Our goal is a crystal with an elastic constant C33 of 123.6 GPa, allowing 10.0 GPa either way. There are 10 crystals of space group P4/nmm that contain germanium to choose from, and each calculation, done with MACE-MPA-0 in MACE, covers one of them. Here is the formation energy of each candidate, taken from earlier calculations.

```
candidate  formation energy (eV/atom)
TaPtGe                         -0.345
SrGeN2                         -0.423
BaIrGe                         -0.580
TiNiGe                         -0.613
CaGeBP                         -0.320
PdRuGe                         -0.172
TaRuGe                         -0.133
ZrCoGe2                        -0.541
ZrNiGe2                        -0.593
PdMoGe                         -0.206
```

For crystals of space group P4/nmm that contain germanium, earlier results show the formation energy and the elastic constant C33 mostly rising together, so a higher formation energy suggests a higher elastic constant C33. That guides our choice. The first candidate is TaRuGe. Its elastic constant C33 comes out as 393.2 GPa. That's above the target. Next is ZrNiGe2, whose formation energy is lower at -0.593 eV/atom, and it gives 127.2 GPa. This crystal fits the target, and the search is done.